Among 11 crystals that contain gallium, I looked for one with a minimum direct gap of 1.3 eV, within 0.1 eV. I calculated the minimum direct gap with HSE06+D3(BJ)-ATM in the unnamed plane-wave code, one candidate at a time. I took the crystal structures as relaxed with PBEsol and did not relax them again. For all candidates the mean atomic mass was known beforehand, as listed here.

```
candidate           mean atomic mass (u)
Al2Ga3InN6 (P3m1)                   38.5
Y3Sc4GaN8 (Pmmm)                    39.3
GaIn3P4 (R3m)                       67.3
Ga5SbAs2P2 (Imm2)                   68.2
AlGa5N6 (P3m1)                      38.3
Sc2GaInO6 (R3)                      37.0
Y2Al5GaN8 (P4/mmm)                  30.9
AlGaCu2O4 (P-3m1)                   36.0
AlGa2In3P6 (C222)                   58.1
MgScGaSnN4 (Pm)                     39.2
Ga3AlAs4 (R3m)                      67.0
```

Earlier results show that, among crystals that contain gallium, a higher mean atomic mass mostly goes with a smaller minimum direct gap. This guided which candidate I tried next.

I calculated Y2Al5GaN8 first. The result was 3.1 eV. That is too high, so I moved to a crystal with a higher mean atomic mass: AlGa2In3P6, at 58.1 u. It gave 2.1 eV. The result was above the target, so the next run was Ga3AlAs4, with its higher mean atomic mass of 67.0 u. It gave 1.6 eV. To bring the value down, I turned to a crystal with a higher mean atomic mass. That was Ga5SbAs2P2, at 68.2 u, which gave 1.3 eV. The value is close enough to 1.3 eV, so this crystal is the one I wanted, found after four runs.